I used vdW-DF-C09 in SIESTA 5.4.2 to find which of 11 crystals that contain indium reaches a bulk modulus of 82 GPa. The tolerance was 5 GPa, and each run covered one candidate. Each candidate's volume per atom is known from earlier calculations, as follows:

| candidate | structure | volume per atom (Å³) |
|---|---|---|
| InCu2Ag | F-43m | 15.2 |
| ScAlIn2O6 | R3 | 11.5 |
| In2PN | P-4m2 | 20.6 |
| In3AgSb2Te2 | P-4m2 | 34.7 |
| MgInAg2 | Heusler | 18.6 |
| InAs | wurtzite | 28.9 |
| InAlN2 | P-4m2 | 13.0 |
| In4CuAg | I422 | 20.8 |
| In2SeS | P-6m2 | 27.8 |
| InN | zinc blende | 15.9 |
| In2O3 | P-3m1 | 12.5 |

I went by a trend seen in earlier results for crystals that contain indium. Those with a larger volume per atom mostly have a lower bulk modulus.

The search began with In4CuAg. That gives 70 GPa.

The result is below the target. I moved to a crystal with a smaller volume per atom, MgInAg2 with 18.6 Å³. It comes out at 80 GPa.

So this is the crystal that meets 82 GPa.